At which pressure does the heat capacity at 300 K of CdF2 (fluorite) reach 22.7 J/(K·mol of atoms), within 0.1 J/(K·mol of atoms)? PET-OMAD-S calculations in UPET 0.3.1 answer this. Calculations are available only at the following settings: 0, 2.5, 5 and 10 GPa.

The run at 0 GPa comes first and gives 23.3 J/(K·mol of atoms). A value that is too high at an extreme setting leaves one direction open. The search moves to 5 GPa, which gives 22.8 J/(K·mol of atoms). With 22.8 J/(K·mol of atoms) at 5 GPa, the target of 22.7 J/(K·mol of atoms) is met after two runs.